Among 8 crystals that contain titanium, we look for one whose density of states near the Fermi level is 0.434 states/eV per atom, allowing 0.008 states/eV per atom. Each candidate's density of states near the Fermi level is calculated in turn using PBE in SIESTA 5.4.2.

Each candidate has already had its mean nearest-neighbour distance calculated, and these earlier results are summarised below.

| candidate | structure | mean nearest-neighbour distance (Å) |
|---|---|---|
| Ti3Ga4Mo3 | Amm2 | 2.5531 |
| Ti2MoCN2 | Imm2 | 2.1188 |
| Ti2Ta3C5 | C2/m | 2.1932 |
| Ti2SiGe | Pmmm | 2.6429 |
| Ti2SeS | P-6m2 | 2.5280 |
| Ti3AlC | Pm-3m | 2.2652 |
| TiMoN | P3m1 | 2.0914 |
| Ti3TaSi4 | Pmmm | 2.6085 |

Among crystals that contain titanium, a larger mean nearest-neighbour distance has mostly gone together with a higher density of states near the Fermi level in earlier results. This trend, which we apply only within crystals that contain titanium, guides our choice.

1. We start with Ti3AlC and obtain a density of states near the Fermi level of 0.607 states/eV per atom.
2. The result is too high, so we pick TiMoN, which has a smaller mean nearest-neighbour distance of 2.0914 Å. Its calculation gives 0.432 states/eV per atom.

This is the crystal we were looking for, so the search ends here after two runs.